Using PET-MAD-S 1.6 in UPET 0.3.1, candidates among 13 crystals that contain silicon are calculated one by one until one has a transverse speed of sound within 0.10 km/s of 3.74 km/s. The mean atomic mass of each candidate is already known:

```json
[
  {"candidate": "Si3Ge3N8", "structure": "R3", "mean atomic mass (u)": 29.6},
  {"candidate": "HfTiSiC", "structure": "Pmc2_1", "mean atomic mass (u)": 66.6},
  {"candidate": "Si7Ge2Sn7", "structure": "P3m1", "mean atomic mass (u)": 73.3},
  {"candidate": "TaNbSi2", "structure": "R-3m", "mean atomic mass (u)": 82.5},
  {"candidate": "V4MoSi3", "structure": "I4/mcm", "mean atomic mass (u)": 48.0},
  {"candidate": "Si3GeSn2", "structure": "Imm2", "mean atomic mass (u)": 65.7},
  {"candidate": "AlW6SiC4", "structure": "P-6m2", "mean atomic mass (u)": 100.5},
  {"candidate": "SiPb3", "structure": "R3m", "mean atomic mass (u)": 162.4},
  {"candidate": "Si2Ge3Sn", "structure": "C222_1", "mean atomic mass (u)": 65.5},
  {"candidate": "Si22SnC", "structure": "Amm2", "mean atomic mass (u)": 31.2},
  {"candidate": "Ti2SiN", "structure": "P6_3/mmc", "mean atomic mass (u)": 34.5},
  {"candidate": "Si4GeSn3", "structure": "Pm", "mean atomic mass (u)": 67.6},
  {"candidate": "HfSi3Ge2N8", "structure": "Cm", "mean atomic mass (u)": 37.1}
]
```

Guide for the choice: in earlier results for crystals that contain silicon, the transverse speed of sound is mostly lower where the mean atomic mass is higher.

The search begins with V4MoSi3, which gives 4.38 km/s.

That is too high, so a crystal with a higher mean atomic mass comes next: HfTiSiC, with a mean atomic mass of 66.6 u. It gives 3.71 km/s.

Match found. The search is complete after two runs.